### Search among crystals of space group P-3m1 for a target density

Objective: a density of 10.59 g/cm³ ± 0.20 g/cm³ among 11 crystals of space group P-3m1. Method: MACE-MPA-0 in MACE 0.3.16, one candidate per run.

The mean atomic mass is already known for all candidates and is listed as follows.

| candidate | mean atomic mass (u) |
|---|---|
| La2CeH9 | 35.58 |
| Hf5TaC4 | 112.14 |
| Re2WO9 | 58.35 |
| Cd4Hg2Se3S3 | 98.66 |
| Co2RuSi6 | 43.05 |
| InAu | 155.89 |
| Hf2TiO6 | 55.65 |
| Ni6Cu2AuSn3 | 86.03 |
| Li2InRhO4 | 36.95 |
| HgPb2Se3 | 141.98 |
| Ce2HfO6 | 61.64 |

In earlier results for crystals of space group P-3m1, mean atomic masses and densities mostly moved in the same direction: a higher mean atomic mass, a higher density. This trend guides the selection here. Starting with Li2InRhO4, the calculated density is 4.66 g/cm³. The result is too low. HgPb2Se3, with a higher mean atomic mass (141.98 u), follows and gives 8.42 g/cm³. Since the result is below target, InAu is chosen for its higher mean atomic mass of 155.89 u. It gives 10.65 g/cm³. That matches the target of 10.59 g/cm³, so this crystal is the one sought. The search is complete after three runs.